### Which biaxial strain in the (001) plane puts the minimum direct gap of GeC (zinc blende) where we want it

At what biaxial strain in the (001) plane does GeC (zinc blende) reach a minimum direct gap of 3.045 eV, to within 0.030 eV? Calculations with LDA in Elk 10.4.9 can settle this. The crystal structures were relaxed beforehand with PBEsol, not with the method used for these values. The choice is limited to 0, +1, +2 and +3 %, so any answer has to be one of those.

The run at 0 % is the starting point, and it yields 3.460 eV. Too high on the first try, and that try was already at one end of the range. So the remaining candidates all lie on one side, and the next run uses +1 %, giving 3.252 eV. From the last two results, a straight line hits the target at roughly +2.0 %. The nearest setting, +2 %, gives 3.050 eV. The result is within the tolerance around the target, which ends the search after three runs.

For reference, here are all the runs described above, in the order they were made:

```json
[
  {"strain (%)": 0, "minimum direct gap (eV)": 3.460},
  {"strain (%)": 1, "minimum direct gap (eV)": 3.252},
  {"strain (%)": 2, "minimum direct gap (eV)": 3.050}
]
```